### Search over share of Hg replaced by Mg for a target mean nearest-neighbour distance in CdHg3SeS3 (Amm2)

We asked at which share of Hg replaced by Mg the mean nearest-neighbour distance of CdHg3SeS3 (Amm2) reaches 2.488 Å, to within 0.004 Å, and answered this with PBEsol calculations in VASP. Runs could be performed only at 0, 33.3, 66.7 and 100 %.

Starting at 100 %, we obtain 2.476 Å. Because the first run was made at an extreme setting and its value came out too low, the search can move in one direction only. With 66.7 %, the result is 2.488 Å. The result falls within the tolerance, which completes the search after two runs.